The biaxial strain in the (001) plane at which K2TaNbO6 (Pm) reaches the wanted minimum direct gap

The question was at which biaxial strain in the (001) plane the minimum direct gap of K2TaNbO6 (Pm) reaches 2.559 eV, to within 0.020 eV. I've tried to answer it with PBEsol calculations in VASP. We can run at -4.5, -3, -1.5 and 0 %, but not at anything in between or beyond those.

The first run, at 0 %, gave 2.164 eV.

The first run used a setting at one end of the range, and its result was too low. That leaves only the settings on one side, so I tried -3 % next, which gave 2.484 eV.

The last step helped but fell short, so the next run went further, to -4.5 %. The result was 2.572 eV.

That falls within the tolerance, so no further runs were needed.

For reference, here are all the runs described above, in the order I did them.

| strain (%) | minimum direct gap (eV) |
|---|---|
| 0 | 2.164 |
| -3 | 2.484 |
| -4.5 | 2.572 |